Solution sheet: thickness of a hydrogen-capped film with (11-20) faces and the electron affinity of SiC (wurtzite)

Goal: the thickness of a hydrogen-capped film with (11-20) faces where SiC (wurtzite)'s electron affinity comes to 1.746 eV, within 0.020 eV. Calculations are done with HSE06@PBE in GPAW 26.7.0. The structures come from an earlier relaxation with PBEsol. We can run the calculation at 6.2, 7.7, 9.2 and 10.8 Å only.

The calculation at 10.8 Å comes first. It gives 1.887 eV. The first value was too high, and it came from an end setting. Only one direction is open. The next run uses 7.7 Å and gives 1.733 eV. The value lies within the tolerance, so we stop.